Among 15 crystals of space group R3, we searched for one with a density of 15.10 g/cm³, within 0.30 g/cm³, calculating the density with PBE in GPAW 26.7.0 for one candidate at a time.

The previously known mean atomic mass of the candidates is tabulated below.

| candidate | mean atomic mass (u) |
|---|---|
| Cu6Hg3As4S12 | 66.7 |
| Al2Te3 | 87.4 |
| La2LuInO6 | 66.4 |
| Zn2GePbO6 | 50.7 |
| Ag3SI | 96.5 |
| Ta3ZnMo3Ge | 121.1 |
| Hf3W3BiSb | 177.2 |
| CoNi2WO6 | 45.6 |
| BaAl2SnO6 | 40.6 |
| YScAlInO6 | 37.2 |
| ScAlGa2S6 | 40.4 |
| Fe4Si3Ge | 47.5 |
| MnSnSe3 | 82.1 |
| Sc3AlO6 | 25.8 |
| Fe8Si6GeSn | 50.4 |

The selection relied on a trend observed earlier for crystals of space group R3: where the mean atomic mass was higher, the density was mostly higher as well.

First, 7.41 g/cm³ was obtained for Zn2GePbO6. This result was too low, so a crystal with a higher mean atomic mass was taken next: Ta3ZnMo3Ge, with 121.1 u, gave 12.40 g/cm³. A linear estimate based on the last two results gave a mean atomic mass of about 159.2 u. The candidate Hf3W3BiSb, with 177.2 u, was closest and resulted in 15.24 g/cm³. The result met the target of 15.10 g/cm³ within the tolerance, and this crystal was taken as the one sought.